Adjustment of biaxial strain in the (001) plane to obtain a given band gap in ZrAl2O5 (Cmcm)

This section determines the biaxial strain in the (001) plane at which the band gap of ZrAl2O5 (Cmcm) reaches 6.112 eV, within 0.008 eV. The question is answered by calculations with HSE03 in the unnamed plane-wave code. Prior to these calculations, the structures were relaxed with r2SCAN. For this purpose, computations are limited to the values 0, +1, +2 and +3 %.

The starting point is +1 %, which gives 6.161 eV.

As the value is too high and the direction of change is not yet known, a second run at +3 % is performed, with a result of 6.046 eV.

According to a linear estimate from the last two runs, the target lies at about +1.9 %. The calculation is carried out at +2 %, the nearest available setting, and produces 6.108 eV.

The target is thereby reached within the tolerance, and the search closes after three runs.